Worked solution: matching the transverse speed of sound of AlN (wurtzite) by choice of share of N replaced by As

I want the share of N replaced by As at which AlN (wurtzite) has a transverse speed of sound of 6.12 km/s, to within 0.10 km/s. To find it, I run PBEsol calculations in VASP. For the calculations, I am limited to 0, 16.7, 66.7, 83.3 and 100 %.

I start at 83.3 %, which gives 3.37 km/s. Since the result is too low and a single run shows no direction, I add a run at 16.7 %. It yields 5.13 km/s. Since the last step helped but did not reach the target, I go further, to 0 %. The result is 6.07 km/s. With this I have met the target of 6.12 km/s after three runs.